Finding a crystal with a given maximum zone-centre phonon frequency without LO shift among crystals that contain strontium

The aim was to find, among 12 crystals that contain strontium, one whose maximum zone-centre phonon frequency without LO shift is 2166 cm⁻¹ to within 40 cm⁻¹, calculating candidates one after another with PET-OMat-S+D3(BJ) in UPET. Earlier calculations provide the volume per atom for the candidates, as summarised in the table.

\begin{tabular}{lr}
\hline
candidate & volume per atom (Å³) \\
\hline
SrReH9 (P6\_3/mmc) & 8.84 \\
Rb2SrSnIBr5 (Pmmm) & 42.08 \\
Sr2CaGa3Si3H3 (R3) & 17.57 \\
SrMgSe2 (R-3m) & 24.69 \\
SrScGeH (P-6m2) & 20.23 \\
SrTiO3 (cubic perovskite) & 12.01 \\
BaSrTiSnO6 (Pmmm) & 13.24 \\
Sr2CaGa3Ge3H3 (R3) & 18.15 \\
SrPbAsBr (Pmm2) & 42.46 \\
Sr3Se2S (P-6m2) & 29.12 \\
Sr2P2CCl2 (C2/m) & 26.49 \\
Cs5SrCaP3 (I-4m2) & 37.60 \\
\hline
\end{tabular}

Among crystals that contain strontium, a larger volume per atom has mostly gone with a lower maximum zone-centre phonon frequency without LO shift in earlier results, and this guides which candidate to try.

We started with Sr2CaGa3Ge3H3, which gives 1171 cm⁻¹. Too low, so a smaller volume per atom was needed next. SrReH9, with a volume per atom of 8.84 Å³, yields 2145 cm⁻¹. That is close enough to the target, 2166 cm⁻¹, and the search ends with this crystal after two runs.